**The density of TiW (P2_1/m) as a function of biaxial strain in the (001) plane: locating a target value**

This protocol describes a search for the biaxial strain in the (001) plane at which the density of TiW (P2_1/m) equals 11.861 g/cm³ within 0.007 g/cm³. All runs use PET-MAD-S 1.6 in UPET 0.3.1. In this protocol, the allowed settings are fixed to 0, +0.5, +1 and +1.5 %. Intermediate settings cannot be run.

The first run, at +0.5 %, gives 11.813 g/cm³. Known from physics: stretching a crystal usually lowers its density. With the current value too low, the search moves to 0 % and obtains 11.862 g/cm³. This lies within the tolerance around the target of 11.861 g/cm³, so the search ends after two runs.